# Tuning the density of GaInSb2 (R3m) through the biaxial strain in the (0001) plane

Calculations with VASP, using PBE, are employed to determine the biaxial strain in the (0001) plane at which the density of GaInSb2 (R3m) equals 5.53 g/cm³ to within 0.01 g/cm³. Calculations are, however, available only at -2.25, -1.5, -0.75 and 0 %, so the answer must be drawn from these settings alone.

The calculation at 0 % returns 5.34 g/cm³. It is known that stretching a crystal usually lowers its density. As the result obtained so far is too low, the search moves accordingly to −0.75 %, where the value is 5.40 g/cm³. Taking the last two results to lie on a straight line gives an estimate of about −2.37 %, and the run is made at the nearest available setting, −2.25 %. It gives 5.53 g/cm³. The result lies within the tolerance, so no further runs are needed.